At which pressure does the density of Na3InF6 (Fm-3m) reach 3.776 g/cm³, within 0.040 g/cm³? This is answered here by calculations with PBEsol in Quantum ESPRESSO. For reference, the available settings are 0, 5, 10 and 20 GPa, and no others.

A first run is made at 20 GPa. The result is 4.148 g/cm³. The current value is too high. From physics, pressure raises the density, so the search steps to 5 GPa. This gives 3.571 g/cm³.

A linear estimate from the last two runs puts the target near 10.3 GPa. The closest setting that can be used is 10 GPa, and it gives 3.798 g/cm³. With this, the target of 3.776 g/cm³ is reached within the tolerance, and no further runs are needed.